We want to find, among 15 crystals that contain germanium, one with a mean nearest-neighbour distance of 2.5720 Å give or take 0.0300 Å. Each candidate is calculated in turn using VASP 6.6.1 with optB86b-vdW. Each candidate's mean atomic mass is available from the outset and is listed below.

| candidate | mean atomic mass (u) |
|---|---|
| SiGe (Pm) | 50.4 |
| LiGaGe (half-Heusler) | 49.8 |
| GeSnAs2 (I-42d) | 85.3 |
| GeSb2Te4 (R3m) | 118.1 |
| ZrGeO4 (R-3m) | 38.0 |
| Si3Ge5 (P1) | 55.9 |
| HfMoGe (I4mm) | 115.7 |
| Mg2Ge3 (C2/m) | 53.3 |
| Ba2HfGeO6 (P4/mmm) | 62.2 |
| SiGe2C (P-4m2) | 46.3 |
| MoSiGe (P3_212) | 65.6 |
| SiGe (NiAs type) | 50.4 |
| Zr3HfSi2Ge2 (Pm) | 81.7 |
| Cr6GeSn (P-6m2) | 62.9 |
| Ge2SnPb2C (P3m1) | 115.1 |

Among crystals that contain germanium, a higher mean atomic mass has mostly gone with a larger mean nearest-neighbour distance in earlier results, and the search uses this to choose candidates. We start with HfMoGe, which gives 2.7646 Å. The result is above the target. Next is GeSnAs2, whose mean atomic mass is lower at 85.3 u, and it comes out at 2.5895 Å. The result lies within the tolerance, which makes this crystal the answer.